## Si5GeC6 (P31m): density against biaxial strain in the (10-10) plane

The question is what biaxial strain in the (10-10) plane brings the density of Si5GeC6 (P31m) to 3.694 g/cm³, give or take 0.005 g/cm³. It is settled by PET-OMat-S calculations in UPET 0.3.1. No setting other than -0.5, 0, +0.5 and +1 % can be run.

A first run is made at 0 %. It gives 3.664 g/cm³. -0.5 % is tried next because the value so far is too low and stretching a crystal usually lowers its density. The result is 3.695 g/cm³.

This is close enough, and the search ends. Interpolated between runs, the value would be exactly 3.694 g/cm³ at about -0.484 %.